## KMgF3 (cubic perovskite): setting the shortest interatomic distance by changing the biaxial strain in the plane normal to [111]

The target is a shortest interatomic distance of 1.974 Å for KMgF3 (cubic perovskite), with a tolerance of 0.001 Å. The biaxial strain in the plane normal to [111] is varied, and each setting is calculated with PBEsol in the unnamed plane-wave code. Only the values -2.5, -1.5, -0.5 and 0 % can be sampled in the calculations.

We start at −1.5 %. The result is 1.982 Å. The value so far is too high. We know that stretching a crystal usually moves its atoms apart. The next run therefore used −2.5 %. It gave 1.974 Å. This value is close enough to the target. The search is complete after two runs.